Search among crystals that contain cadmium for a given transverse speed of sound

Among 12 crystals that contain cadmium, one with a transverse speed of sound of 2.6 km/s (within 0.1 km/s) is sought. Candidates are calculated one after the other with PBEsol in Quantum ESPRESSO 7.5.

Earlier calculations provide volume per atom for all candidates, as summarised below.

```
candidate	structure	volume per atom (Å³)
ZrTiCd2O6	R3	12.442
ZnCdTe2	R3m	31.070
Zn3CdSeS3	Pm	21.241
CdCN2	R-3m	13.095
Cd3Te2S	P3m1	31.019
ZnCdO2	P-4m2	13.822
Zn3CdSeS3	P3m1	21.271
AlCd2AgSe4	I-42m	26.018
Ta2Cd2O7	Fd-3m	12.706
Mg3CdO4	P-43m	12.901
Al2Cd	CdI2 type	18.122
SrCd2Si2	I4/mmm	21.890
```

Earlier results for crystals that contain cadmium indicate that those with a larger volume per atom mostly have a lower transverse speed of sound, and the choice was guided by this. A first calculation for SrCd2Si2 yields 2.2 km/s. The value is too low. A candidate with a smaller volume per atom, Al2Cd at 18.122 Å³, was calculated next and yields 1.7 km/s. Against expectation from volume per atom, the result for Al2Cd is further off. Thus volume per atom is not all that counts, and the search proceeds. To bring the result up, ZrTiCd2O6 was tried, having a smaller volume per atom of 12.442 Å³. It gives 2.6 km/s. With the target of 2.6 km/s matched within tolerance, the search ends at this crystal after three runs.